Using VASP 6.6.1 and PBEsol, we sought the thickness of a film with (110) faces at which the minimum direct gap of LiAgTe (half-Heusler) comes to 1.10 eV, with a tolerance of 0.02 eV. We can run at 4.6, 6.9, 9.2 and 11.5 Å and at no other setting.

First result: 1.40 eV, at 6.9 Å. Since the value is too high and one run leaves the direction open, we test 4.6 Å and get 1.44 eV.

Since the last step led away from the target, a run at 9.2 Å on the opposite side follows, yielding 1.16 eV. Continuing in the same direction to 11.5 Å gives 1.09 eV, since the last step was not enough. At 11.5 Å, 1.09 eV meets the target of 1.10 eV, after four runs.